**Dependence of the band gap of Al2SeS (P-6m2) on biaxial strain in the (0001) plane**

The aim is to find the biaxial strain in the (0001) plane at which Al2SeS (P-6m2) has a band gap of 1.34 eV within 0.01 eV, using PBE calculations in FLEUR. The geometries come from a prior relaxation with PBE+D3(BJ). Runs are available only at -2.25, -1.5, -0.75 and 0 %.

A first calculation at 0 % yields 1.20 eV. A run at one limit of the range gave a value that is too low. The search can only move inward from there. Next comes -0.75 %, with a result of 1.24 eV. From the last two runs, a straight line places the target at roughly -2.62 %, so the nearest available setting, -2.25 %, is run next and gives 1.34 eV. This is within the tolerance, and the search ends.